**Lattice parameter a of Ru (hcp) tuned by pressure**

Calculations with GFN1-xTB in tblite 0.8.0 were used to find the pressure that brought the lattice parameter a of Ru (hcp) to 2.724 Å, within 0.002 Å. Settings available for the runs: 0, 2, 4 and 8 GPa. Nothing in between could be run.

A first calculation at 0 GPa gave 2.731 Å.

Result too high. Because pressure usually shortens the lattice parameters, the search moved to 4 GPa, which returned 2.715 Å.

A linear estimate placed the target at about 1.7 GPa. The run was made at 2 GPa instead, as the nearest possible setting, and gave 2.723 Å.

This result was close enough to the target of 2.724 Å, within the tolerance, and the search was finished.